### Finding the pressure that gives TaSi2 (P6_222) a chosen density

I tried to determine the pressure at which TaSi2 (P6_222) reaches a density of 9.38 g/cm³, allowing a deviation of 0.02 g/cm³. All runs were done with r2SCAN in the unnamed code. I could only run the calculations at -2, -1, 0, 0.3, 0.7, 1.5, 3, 5, 7.5 and 10 GPa.

I started at 0 GPa and got 9.11 g/cm³. The value so far was too low. Since pressure raises the density, I moved to 0.7 GPa, which gave 9.14 g/cm³. Using the last two runs for a linear estimate, I expected the target at roughly 6.30 GPa. At 7.5 GPa, the closest setting I had, the result was 9.44 g/cm³. A straight line through the last two runs reaches the target at about 6.14 GPa. The nearest setting I could use was 5 GPa, and it gave 9.34 g/cm³. Neither 5 GPa nor 7.5 GPa gives a result within the tolerance of the target, although the target of 9.38 g/cm³ lies between their results and the two settings are neighbours. The best I could get was 9.34 g/cm³ with 5 GPa. A straight line between the two results reaches the target at roughly 6.00 GPa.

For reference, the table gives each of these runs in the sequence I ran them.

```
pressure (GPa)  density (g/cm³)
0                          9.11
0.7                        9.14
7.5                        9.44
5                          9.34
```